I wanted to find the share of W replaced by Nb at which the density of Ta3W5 (Pmmm) reaches 12.813 g/cm³, within 0.300 g/cm³, using LDA calculations in VASP 6.6.1. The available settings are limited to 0, 20, 60, 80 and 100 %, and I have no runs at any other value.

Starting point: 80 %, result 13.448 g/cm³. The value is above the target. To find the direction, I tried 20 %, which gave 17.514 g/cm³. That moved away from the target. I turned to the other side and tried 100 %, which gave 12.162 g/cm³. I found no setting that gives 12.813 g/cm³ within the tolerance. The settings 80 % and 100 % are adjacent, and their results lie on either side of the target without reaching it. Of the two, 80 % comes closest with 13.448 g/cm³. Interpolating linearly, the target would be reached at about 90 %.